Using PBE in CP2K, we search for the biaxial strain in the (100) plane at which the volume per atom of Ti2AlGa (Cmmm) comes to 15.851 Å³, allowing a deviation of 0.030 Å³. The calculations cover only the settings -1.5, -0.75, 0, +0.75 and +1.5 %.

We start the search at 0 %, which gives 16.011 Å³. The value so far is too high. Since stretching a crystal usually gives it more volume, the next run moves to −1.5 %, which gives 15.723 Å³. A straight line through the two latest runs meets the target near −0.83 %. The closest setting on offer is −0.75 %. It returns 15.862 Å³. The result is close enough to the target of 15.851 Å³, so no further run is needed.

The following table lists every run described above, in the order in which it was made.

| strain (%) | volume per atom (Å³) |
|---|---|
| 0 | 16.011 |
| −1.5 | 15.723 |
| −0.75 | 15.862 |